**Search for a given surface energy in films with (100) faces**

Target: a surface energy of 0.485 J/m², within 0.030 J/m², among 12 films with (100) faces. Candidates are computed in turn with HSE06 in the unnamed plane-wave code. Earlier calculations already provide the mean nearest-neighbour distances of the candidates, shown here:

```
candidate          crystal structure    film  mean nearest-neighbour distance (Å)
Cd3Hg2SeS4(100)                I-4m2   6.3 Å                                 2.51
Mg2ZnCd2S5(100)                 Imm2   6.0 Å                                 2.40
ZnHgSe2(100)                  Pna2_1   3.6 Å                                 2.45
SrS3(100)                       Aea2  16.9 Å                                 2.30
Bi2SO2(100)                     Pnnm   5.7 Å                                 2.26
HfO2(100)                     P2_1/c   5.0 Å                                 1.99
ZnGeO3(100)                     Pnma   5.1 Å                                 1.85
Ba2HfSe4(100)                 I4/mmm   5.1 Å                                 2.76
InAg2BS4(100)                    I-4   8.3 Å                                 2.12
Ag2GeTeS2(100)                  Imm2   4.1 Å                                 2.32
Sr2ZnCu2S2O2(100)             I4/mmm   4.0 Å                                 2.21
AlAgHg2S4(100)                 I-42m  11.5 Å                                 2.33
```

Earlier results for films with (100) faces show that a larger mean nearest-neighbour distance mostly goes with a lower surface energy, which guides the choice. First candidate: Sr2ZnCu2S2O2(100), with a surface energy of 0.734 J/m². The result is too high. Next comes AlAgHg2S4(100), whose mean nearest-neighbour distance is larger (2.33 Å). It gives 0.341 J/m². A straight line through the last two results puts the target at a mean nearest-neighbour distance of about 2.29 Å. Of those left, SrS3(100) comes nearest (2.30 Å) and gives 0.274 J/m². SrS3(100) breaks the rule of thumb and moves away from the target. Since mean nearest-neighbour distance is not all that counts, the search goes on. Since the result falls short of the target, the next candidate is chosen with a smaller mean nearest-neighbour distance. This is Bi2SO2(100), with a mean nearest-neighbour distance of 2.26 Å, and its calculation yields 0.482 J/m². This crystal fits the target, so the search stops here.